Value of the biaxial strain in the (100) plane for a chosen volume per atom in B2SbAs (P-4m2)

Which biaxial strain in the (100) plane gives B2SbAs (P-4m2) a volume per atom of 16.53 Å³, within 0.04 Å³? Runs with PBEsol in Quantum ESPRESSO settle the question. Calculations are available only at the following settings: 0, +1, +2 and +3 %.

A first run is made at 0 %. It gives 15.69 Å³. It is known that stretching a crystal usually gives it more volume. As the value is too low, the search moves to +1 % and obtains 15.95 Å³. A straight line through the two latest runs gives about +3.2 %. Rounded to the nearest setting, +3 %, the run yields 16.51 Å³. The target of 16.53 Å³ is thus met within the tolerance, and the search stops here.